Task: find the pressure that gives CuAgO4 (Amm2) a density of 6.53 g/cm³, within 0.03 g/cm³. The answer comes from PBEsol calculations done in VASP. A run can be set up at 0, 2.5, 5 and 7.5 GPa, but not at any other setting.

The search starts at 0 GPa. The result is 6.25 g/cm³.

So far the result is too low. It is known that pressure raises the density. This points to 5 GPa as the next setting, which gives 6.63 g/cm³.

Between 0 GPa and 5 GPa the value passes the target. A run at 2.5 GPa in that range gives 6.47 g/cm³.

No available setting meets the target. The neighbouring settings 2.5 GPa and 5 GPa give results on either side of 6.53 g/cm³, but both miss the tolerance. Closest is 2.5 GPa, at 6.47 g/cm³. Linear interpolation puts the target at about 3.4 GPa.